Control of minimum direct gap in LiCl (wurtzite) by thickness of a film with (11-20) faces

Using VASP 6.6.1 at the HSE06+D3(BJ) level, we search for the thickness of a film with (11-20) faces at which LiCl (wurtzite) attains a minimum direct gap of 7.149 eV, to within 0.001 eV. The calculations employ structures relaxed in advance with PBE. Runs are available exclusively at 5.9, 7.9, 9.8 and 11.8 Å, and no intermediate settings were examined.

At 5.9 Å, the first run returns 7.051 eV.

With the extreme setting yielding an insufficient value in the first run, the remaining candidates all lie on a single side. The subsequent calculation at 7.9 Å returns 7.149 eV.

This value meets the target within the tolerance, and no further calculations are required.